## Screening films that contain oxygen for a specified electron affinity

The question considered is which of 15 films that contain oxygen reaches an electron affinity of 4.18 eV, with a tolerance of 0.10 eV. The electron affinity is computed candidate by candidate, with PBE in VASP 6.6.1. Values of mean nearest-neighbour distance from earlier calculations are available for all candidates and are shown here.

```
candidate,crystal structure,film,mean nearest-neighbour distance (Å)
YAlO3(11-20),R-3c,5.3 Å,1.9277
SiGeO4(100),C2,4.2 Å,1.6650
Sr2MgWO6(100),I4/m,8.4 Å,1.9995
SnSiO4(100),–,"9 Å, O at the surface",1.7673
HfO2(001),I4_1/amd,5.3 Å,2.0597
ZrHfO4(010),P2_1/c,9.8 Å,2.0108
ZrWN2O2(010),Pc,10.2 Å,1.9371
MgBeO2(11-20),P3m1,7.6 Å,1.6807
ScTaO4(001),P2/c,7.7 Å,1.9374
ScGaO3(11-20),R3c,7.8 Å,1.9359
AlInCu2O4(010),C2/m,4.6 Å,1.8643
BaSrZrHfO6(100),I-4,5.9 Å,2.1119
HfGeO4(10-10),P6_3mc,5.2 Å,1.7844
KLaPdO3(100),C2/m,13.0 Å,2.2352
Rb2O(10-11),R-3m,14.6 Å,2.7316
```

The search draws on a tendency seen in earlier results for films that contain oxygen, where those with a larger mean nearest-neighbour distance mostly have a smaller electron affinity. BaSrZrHfO6(100) is taken first. Its electron affinity comes out as 1.43 eV. Since the result is below target, MgBeO2(11-20) is chosen for its smaller mean nearest-neighbour distance of 1.6807 Å. It gives 1.93 eV. Too low, so the search moves to a smaller mean nearest-neighbour distance. SiGeO4(100), with 1.6650 Å, gives 4.13 eV. The result is close enough to 4.18 eV, so this is the crystal that was looked for. The search took three runs.